### Selection from crystals of four elements by Debye temperature

The question was which of 14 crystals of four elements has a Debye temperature of 506.9 K, within 10.0 K. The Debye temperature was calculated with MACE-MPA-0 in MACE, for one candidate at a time. For each candidate the volume per atom was known beforehand from earlier calculations, as shown in the following table.

```
candidate    structure  volume per atom (Å³)
GaIn5As5P           Cm                 28.20
CoIrRuW           Pmmm                 13.64
Ti2Mo2CN            Pm                 12.28
AlNiRuMo          P4mm                 13.52
Ta5Cr2WN8         C2/m                 10.24
NaLiAl2Se4      C222_1                 25.99
ZrHfMoSi6           P2                 15.32
TaNbAg2O6          R-3                 12.56
Hf3Ta3Al2C4       P3m1                 14.18
TiGe2SnO6          R3m                 13.44
Ti5Mo2C3N4          Cm                  9.87
HfTa3Si3Ge          Pm                 15.91
NiSnBi2O6           R3                 13.52
ReMoSbS2            Pm                 18.84
```

Among crystals of four elements, earlier results indicate that the Debye temperature is mostly lower where the volume per atom is larger. This served as a guide in the search.

For AlNiRuMo, the first candidate, the Debye temperature came out as 448.2 K. Too low a result was obtained, and the next candidate, Ti2Mo2CN, was picked for its smaller volume per atom of 12.28 Å³. Its result is 502.6 K. This crystal is therefore the one that was looked for, and the search was ended there.